# Picking one of the crystals that contain scandium by its elastic constant C11

Question: which of 15 crystals that contain scandium reaches an elastic constant C11 of 187.6 GPa, within 10.0 GPa? Candidates are taken one by one and calculated with r2SCAN in VASP. Earlier calculations give the following values of formation energy for the candidates.

| candidate | formation energy (eV/atom) |
|---|---|
| ScPdSb (half-Heusler) | −1.151 |
| Sc4InN5 (I4/m) | −1.740 |
| YSc2AlN4 (R-3m) | −1.846 |
| ScCdPS (R3m) | −1.026 |
| YSc2InN4 (R-3m) | −1.559 |
| ScAuSn (half-Heusler) | −0.864 |
| ScInTe2 (R-3m) | −1.004 |
| Sc2Al4FeGe2 (I4/mmm) | −0.537 |
| Sc3InN4 (Pm-3m) | −1.608 |
| ScPtSb (half-Heusler) | −1.319 |
| YSc4N5 (I4/m) | −2.134 |
| Sc3AlN4 (R-3m) | −1.971 |
| Sc3TlC (Pm-3m) | −0.792 |
| LaScO3 (cubic perovskite) | −3.687 |
| Sc2FeGe2Sn4 (I4/mmm) | −0.083 |

In previous results for crystals that contain scandium, the elastic constant C11 is mostly lower when the formation energy is higher. That trend guides which candidate to try.

For ScInTe2, the first candidate, the result is 66.0 GPa. Since the value lies below the target, we take Sc4InN5, whose formation energy is lower at −1.740 eV/atom. Its result is 381.4 GPa. A linear estimate through the last two points gives a formation energy of about −1.288 eV/atom. The remaining crystal closest to that is ScPtSb, at −1.319 eV/atom. It comes out at 191.3 GPa. The result is within the tolerance. This is the crystal we were searching for.